The aim was a volume per atom of 10.95 Å³ for Hf2Ti2CN3 (Cm), with a tolerance of 0.02 Å³, reached by varying the biaxial strain in the (001) plane. All runs were done in UPET at the PET-MAD-S 1.6 level. Runs were available for -0.8, 0, +0.8 and +1.6 %, and only for these.

At 0 %, the starting point, the result was 10.82 Å³. The result up to this point was too low, and stretching a crystal usually gives it more volume. The search accordingly moved to +0.8 %, where the value was 10.95 Å³. Since this met the target within the tolerance, the search was complete after two runs.